**Finding the share of Ru replaced by Ir that gives Fe2NiRu (P4/mmm) the wanted density**

The question was which share of Ru replaced by Ir brings the density of Fe2NiRu (P4/mmm) to 9.8 g/cm³, give or take 0.1 g/cm³. I answered it with PBEsol runs in the unnamed plane-wave code. We can only run it at 0, 33.3, 66.7 and 100 %.

I started at 33.3 %. That gave 10.8 g/cm³.

The value was too high. With one point I didn't know the direction, so I tried 100 %. That gave 12.6 g/cm³.

Wrong direction. I went to the other side, to 0 %, and got 9.8 g/cm³.

This lies within the tolerance of the target. The search took three runs.